### Tuning the lattice parameter a of La (fcc) through the share of La replaced by Li

In this example we search for a value of the share of La replaced by Li. At that value, the lattice parameter a of La (fcc) should be 4.295 Å, give or take 0.040 Å. We use AM05 in SIESTA for every run. Only the following settings can be chosen for a run: 0, 25, 75 and 100 %.

Our starting point is 25 %. There the calculation gives 5.048 Å. The result is above the target. We do not yet know the direction to move. We try 100 % and get 4.319 Å. The result is close enough to the target of 4.295 Å. We can stop the search now.